## Search over biaxial strain in the (10-10) plane for a chosen in-plane stress in SiC (wurtzite)

For SiC (wurtzite), the biaxial strain in the (10-10) plane giving an in-plane stress of 5.39 GPa within 0.60 GPa is sought by calculation (PET-OMat-S+D3(BJ), UPET 0.3.1). The calculations can be done at -1, -0.5, +0.5 and +1 % and at no other settings.

Run 1, at +0.5 %, gives 2.72 GPa. Current value: too low. Since more stretching needs more tensile stress, the next setting is +1 %. Result: 5.33 GPa. The target was 5.39 GPa, and this result is within tolerance. Done.